Task: tune the biaxial strain in the (001) plane until CaF2 (fluorite) has a minimum direct gap of 9.411 eV, within 0.020 eV. All runs are HSE06@PBE in GPAW. Before these calculations, all structures had been relaxed with PBEsol. The available settings are limited to -2.4, -1.2, 0, +1.2 and +2.4 %, and the answer must be sought among these.

The first run, at 0 %, gives 9.798 eV.

That is too high, and one run doesn't show which way to go, so we tried −1.2 % next. It gives 9.863 eV.

The last step went the wrong way, so next is +1.2 %, on the other side. It gives 9.620 eV.

From a straight line through the two latest results, the target should be near +3.3 %. At +2.4 %, the closest option, the result is 9.411 eV.

That matches 9.411 eV within the tolerance. Search finished.

To keep track, the runs just described are listed here in the order they were made.

```json
[
  {"strain (%)": 0, "minimum direct gap (eV)": 9.798},
  {"strain (%)": -1.2, "minimum direct gap (eV)": 9.863},
  {"strain (%)": 1.2, "minimum direct gap (eV)": 9.620},
  {"strain (%)": 2.4, "minimum direct gap (eV)": 9.411}
]
```